**Finding the pressure that gives HfSn3O8 (Cmmm) a chosen band gap**

The aim is a band gap of 1.018 eV for HfSn3O8 (Cmmm), within 0.008 eV, and the setting to vary is the pressure. Each run is a PBEsol calculation in VASP. Runs are possible at 0, 1.5, 3 and 4.5 GPa, and at no other settings.

My first calculation is at 1.5 GPa. It gives 0.965 eV. The result lies below the target, and a second run is needed to find the direction. At 3 GPa it comes out at 1.015 eV. This is near enough to 1.018 eV, and the search is finished.